Which of 14 crystals that contain lithium has a refractive index of 1.874 within 0.030? The refractive index is calculated with PBE in VASP, one candidate at a time.

Previously calculated band gaps of the candidates are given in the table below.

| candidate | structure | band gap (eV) |
|---|---|---|
| LiCl | rock salt | 6.3 |
| NaLi2C3N3O3 | Cm | 4.7 |
| CsLi3O2 | P-3m1 | 2.1 |
| Li8Se3S | Pm-3m | 3.0 |
| NaLiSO4 | P6_3 | 4.9 |
| LiTaO3 | cubic perovskite | 2.3 |
| NaLi2TiCuSe4 | P-42m | 1.6 |
| LiSbO3 | R-3 | 2.8 |
| LiBr | NiAs type | 4.9 |
| NaLiCO3 | C2/m | 4.2 |
| NaLiCl2 | R-3m | 5.4 |
| Li2WGeO6 | R-3 | 2.6 |
| LiAgI2O6 | P3 | 2.1 |
| Li2TaNbO6 | Pmm2 | 1.9 |

For crystals that contain lithium, earlier results indicate that the refractive index is mostly lower where the band gap is larger. This guides the choice.

LiAgI2O6 comes first and gives 1.968.

This is too high, so a crystal with a larger band gap follows: Li2WGeO6 (2.6 eV), which gives 2.318.

Contrary to the rule of thumb, the result moved away from the target with Li2WGeO6. Factors other than the band gap play a role, and we go on. A larger band gap should lower the result, so NaLiSO4 (4.9 eV) is calculated next, giving 1.479.

The straight line through the last two results reaches the target near a band gap of 3.8 eV. The nearest candidate left is NaLiCO3 (4.2 eV), with 1.530.

Too low. The next candidate has a smaller band gap: LiSbO3, at 2.8 eV, gives 1.887.

This crystal matches the target of 1.874 within tolerance and is the one sought, found after five runs.